This part of the report searches 10 crystals of space group P-3m1 for one with a density of states near the Fermi level of 0.51 states/eV per atom, within 0.01 states/eV per atom, and the density of states near the Fermi level of each candidate is calculated in turn with r2SCAN in VASP. Before these calculations, the structures of the crystals had been relaxed with a different method, rev-vdW-DF2.

Each candidate is listed below together with its mean atomic mass, which was known in advance.

```json
[
  {"candidate": "Al2PN", "mean atomic mass (u)": 24.74},
  {"candidate": "In2PN", "mean atomic mass (u)": 68.66},
  {"candidate": "VSnSe2S2", "mean atomic mass (u)": 65.29},
  {"candidate": "InAgB2C2", "mean atomic mass (u)": 44.72},
  {"candidate": "Ga2PN", "mean atomic mass (u)": 46.11},
  {"candidate": "PdWTe4", "mean atomic mass (u)": 133.44},
  {"candidate": "NbVSe2S2", "mean atomic mass (u)": 60.99},
  {"candidate": "HfTiTe4", "mean atomic mass (u)": 122.79},
  {"candidate": "B2PN", "mean atomic mass (u)": 16.65},
  {"candidate": "ZrTiTe4", "mean atomic mass (u)": 108.25}
]
```

For crystals of space group P-3m1, earlier results indicate that a higher mean atomic mass usually goes together with a higher density of states near the Fermi level. This helped in deciding which candidate to try.

The search begins with Ga2PN, for which the calculation gives 0.31 states/eV per atom. Since the result is too low, I chose a crystal with a higher mean atomic mass next, namely HfTiTe4 (122.79 u), and it gives 0.32 states/eV per atom. This is too low, so the next candidate should have a higher mean atomic mass: PdWTe4, with a mean atomic mass of 133.44 u, which gives 0.51 states/eV per atom. Since this result lies within the tolerance, this crystal is the one being looked for, and the search was complete after three runs.